**The share of Na replaced by Ag at which NaLiS (half-Heusler) reaches a chosen band gap**

The target is a band gap of 3.1 eV for NaLiS (half-Heusler), with a tolerance of 0.1 eV, and the setting to be varied is the share of Na replaced by Ag. The calculations are done with PBE in VASP. For this question, the available settings are 0, 25, 50, 75 and 100 %. Runs at any setting in between cannot be made.

The initial run is made at 25 % and gives 2.3 eV. This falls short of the target. To learn which way the setting has to go, a second run is made at 50 %, giving 1.6 eV.

The change was in the wrong direction. Reversing it, a calculation at 0 % gives 3.1 eV. The value now agrees with the target of 3.1 eV within the tolerance, and the search is complete after three runs.